Using r2SCAN in the unnamed plane-wave code, the effective hole mass is calculated for one candidate after another, in order to find which of 10 crystals of four elements reaches 0.7 mₑ within 0.1 mₑ.

For each candidate, the band gap has already been calculated. The values are as follows.

| candidate | structure | band gap (eV) |
|---|---|---|
| Li2Ta2PbO7 | I4/mmm | 2.68 |
| LiAlCd2Se4 | I-42m | 2.21 |
| Cs3LaLu2S6 | C2/m | 2.58 |
| HfSi2SnO8 | Cmmm | 3.63 |
| GaB2SbP2 | P3m1 | 0.44 |
| ScGa2InS6 | Imm2 | 0.56 |
| Sn2Pb2N3F3 | Pmmm | 0.36 |
| LaYAl2O6 | P4/mmm | 3.68 |
| ZnBe2CdSe4 | Cm | 2.41 |
| MgGaInO4 | Imma | 2.93 |

The choice is guided by earlier results for crystals of four elements: where the band gap is larger, the effective hole mass is mostly larger as well.

Starting with ScGa2InS6, the calculated effective hole mass is 0.4 mₑ. The value is too low. Taking LiAlCd2Se4 next, whose band gap is 2.21 eV and thus larger, gives 0.4 mₑ. The result lies below the target. The next choice is therefore MgGaInO4, whose band gap of 2.93 eV is larger. Its result is 1.4 mₑ. The last two results, joined by a straight line, point to a band gap of about 2.43 eV. The nearest candidate left is ZnBe2CdSe4 (2.41 eV), which gives 0.4 mₑ. A straight line through the last two results puts the target at a band gap of about 2.57 eV. Of the crystals left, Cs3LaLu2S6 comes nearest, with 2.58 eV. It gives 0.6 mₑ. This lies within the tolerance, and the crystal is accordingly the one sought.